The task is to find, among 8 crystals of space group Cm, a crystal whose shear modulus is 49.3 GPa to within 1.0 GPa. Each candidate is calculated in turn with SevenNet-l3i5, using SevenNet 0.13.0. Before starting, we gather the mean nearest-neighbour distance of each candidate from earlier calculations in the following table.

```
candidate    mean nearest-neighbour distance (Å)
Al5Cu2Ag2Rh                                2.540
Ga2Pt3Sn2                                  2.627
HfTiNbVSi8                                 2.501
Al3GaInAs5                                 2.503
Al2GaBAs4                                  2.293
HfSi5Ge6                                   2.428
MgZnCd3Te5                                 2.780
W3GeSn2O15                                 1.933
```

Earlier results for crystals of space group Cm show that those with a larger mean nearest-neighbour distance mostly have a lower shear modulus, and we use this to guide the choice of candidates. The first candidate is Al5Cu2Ag2Rh, and the calculation gives 31.8 GPa. Too low. A crystal with a smaller mean nearest-neighbour distance should bring us closer, so we try Al2GaBAs4 with 2.293 Å, which gives 30.2 GPa. The result for Al2GaBAs4 moved away from the target, against the rule of thumb, so the mean nearest-neighbour distance is not all that counts. We continue the search. Because the value is below the target, we look for a smaller mean nearest-neighbour distance and take W3GeSn2O15 (1.933 Å). Its result is 49.1 GPa. With this result the search is over, because this crystal is the one being sought.